We look for the biaxial strain in the (0001) plane that brings the strain normal to the plane of Al5Co2 (P6_3/mmc) to 1.3 %, allowing a deviation of 0.2 %. Each run uses r2SCAN in VASP 6.6.1. The available settings are -3, -1.5, +1.5 and +3 %, and no other values can be run.

Starting at −3 %, we obtain 1.6 %.

The value so far is too high. Since a crystal that is stretched in a plane usually gets thinner across it, the next setting to try is −1.5 %, which gives 0.8 %. The closest result is the one for −3 %, at 1.6 %, but it is still outside the tolerance. The target of 1.3 % lies between the results for the neighbouring settings −3 % and −1.5 %, and a straight line between those two results reaches it at about −2.4 %.